The biaxial strain in its plane at which the ionisation energy of Ge2TeSe (single layer) reaches 4.613 eV, within 0.010 eV, was determined from rev-vdW-DF2 calculations performed with Quantum ESPRESSO. Runs can be performed only at the settings 0, +0.5, +1 and +2 %, and no intermediate values are accessible.

A value of 4.490 eV resulted from the initial run at 0 %. The first run was performed at an end of the range of settings and fell short of the target. The remaining candidates therefore lay on one side only, and the calculation was repeated with +0.5 %, giving 4.552 eV.

From a straight line through the two most recent points, the target is expected at about +0.99 %. The run at +1 %, the nearest available setting, yielded 4.612 eV. This result agrees with the target within the tolerance, so that no further runs were required.